### Screening crystals of space group P3m1 by band gap

The task is to find which of 12 crystals of space group P3m1 has a band gap of 1.616 eV, within 0.070 eV. The band gap is calculated for one candidate at a time with PBE0@PBE in GPAW. Before these calculations, the structures had been relaxed with r2SCAN.

The following table gives the known mean atomic mass of each candidate.

```
candidate    mean atomic mass (u)
Mg3Zn2CdO6                     34
ZnCd2HgTe4                    125
Al2InBP4                       38
Al3SbAsP                       51
Sn2PbTe2Se                    130
ZnCd2HgS4                      77
Cd4SeS3                        78
Zn3Pb3Te5Se                   128
Al5GaAs3P3                     44
GaAlP2                         40
Al2InP3                        44
ZnCd2HgSe4                    101
```

Earlier results for crystals of space group P3m1 show that those with a higher mean atomic mass mostly have a smaller band gap. This guides which candidate to try next.

Our first calculation, for Zn3Pb3Te5Se, gives a band gap of 1.214 eV. Since the value is too low, we pick ZnCd2HgSe4, whose mean atomic mass is lower at 101 u. The calculation gives 1.626 eV. Its result is within the tolerance, so the search stops here with this crystal as the answer.